For MgZn3O4 (Amm2), the question was at which strain along [100] under uniaxial stress its mean nearest-neighbour distance would equal 1.9489 Å, to within 0.0004 Å. Runs with rigid-ion Morse in LAMMPS 22 Jul 2025 were made to answer it. The calculations were restricted to the settings -2, -1, 0, +1 and +2 %, and no other values were accessible.

The first run, at 0 %, gave 1.9508 Å.
Because stretching a crystal usually moves its atoms apart, and the value obtained so far was too high, the appropriate next setting was -2 %. It gave 1.9469 Å.
Drawing a straight line through the last two results placed the target near -1.0 %. The closest setting available was -1 %, and it gave 1.9488 Å.
The search was therefore finished, having reached 1.9489 Å within the tolerance.